# Finding the strain along [0001] under uniaxial stress at which InNi (P6/mmm) has a given density

We want the density of InNi (P6/mmm) to be 8.444 g/cm³, within 0.009 g/cm³. The question is which strain along [0001] under uniaxial stress gives this. Calculations with PET-OMAD-S in UPET answer it. Only the following settings can be computed: -1.2, 0, +1.2 and +2.4 %.

First, a run at -1.2 %. This gives 8.624 g/cm³.
The value so far is too high. We know that stretching a crystal usually lowers its density. So the next setting is +1.2 %, on the side this points to. It gives 8.509 g/cm³.
Fit a straight line to the last two points. The target falls at about +2.6 %. So the next run is at +2.4 %. It gives 8.448 g/cm³.
This value is close enough to the target of 8.444 g/cm³. The search stops here.